Screening crystals of space group C222 that contain lead for a target density

This entry follows a search through 9 crystals of space group C222 that contain lead for a density of 8.957 g/cm³, within 0.200 g/cm³. Each candidate is calculated in turn with PBEsol, using VASP 6.6.1. We already have the mean atomic mass for all candidates, as shown here:

<table>
<tr><th>candidate</th><th>mean atomic mass (u)</th></tr>
<tr><td>Sn9Pb3O16</td><td>69.5</td></tr>
<tr><td>TiPb2O6</td><td>62.0</td></tr>
<tr><td>AuPdPb4Sb4</td><td>161.9</td></tr>
<tr><td>Ga5Pb3</td><td>121.3</td></tr>
<tr><td>CdNiPb8</td><td>182.9</td></tr>
<tr><td>PdPtPb8</td><td>195.9</td></tr>
<tr><td>K4AuPd3Pb4</td><td>125.1</td></tr>
<tr><td>AgAuPb8</td><td>196.2</td></tr>
<tr><td>ZnPdPb8</td><td>182.9</td></tr>
</table>

Earlier results for crystals of space group C222 that contain lead show that those with a higher mean atomic mass mostly have a higher density. This helps decide which candidate to try next.

The search begins with K4AuPd3Pb4, at 8.099 g/cm³.

The result is below the target, so the next candidate should have a higher mean atomic mass. CdNiPb8, with 182.9 u, comes out at 10.943 g/cm³.

That is too high, so next comes a crystal with a lower mean atomic mass: AuPdPb4Sb4, at 161.9 u. It gives 10.196 g/cm³.

No match this time. For the target (8.957 g/cm³), the results and the selection rule point to a mean atomic mass somewhere between 125.1 u and 161.9 u, and none of the candidates left to try lies there. Closest so far: K4AuPd3Pb4, with 8.099 g/cm³.